The question here is which of 12 crystals that contain cadmium has an effective hole mass of 0.84 mₑ, within 0.09 mₑ. The effective hole mass was calculated with revTPSS in VASP 6.6.1, for one candidate at a time. We did not relax the structures again. They had already been relaxed with r2SCAN. For each candidate, the band gap is already known from earlier calculations, as listed below.

| candidate | band gap (eV) |
|---|---|
| Cd2SiH2O5 (Imm2) | 2.422 |
| CdSbO3 (R3) | 1.316 |
| Zn3Cd5Se4S4 (Cm) | 0.918 |
| ZnIn4CdS8 (F-43m) | 1.363 |
| Zn2Cd4Se3S3 (P3m1) | 0.922 |
| Mn2Cd4Se3S3 (P3m1) | 0.344 |
| Mg2Cd4Se3S3 (P3m1) | 1.295 |
| CdS (P6_3mc) | 1.242 |
| Zn3CdSe3S (R3m) | 1.329 |
| Cd4Pb2Se3S3 (P3m1) | 1.407 |
| Sc2Cd3SnO8 (Cm) | 1.115 |
| Cd5Te4Se (R3m) | 0.589 |

Earlier results for crystals that contain cadmium show that those with a larger band gap mostly have a larger effective hole mass. We use this to guide the choice of candidates. The search begins with CdS. Its effective hole mass is 0.33 mₑ. This is below the target, so we turned to Cd4Pb2Se3S3, whose band gap of 1.407 eV is larger. Its result is 0.88 mₑ. This crystal is the one we were looking for, and the search ends here.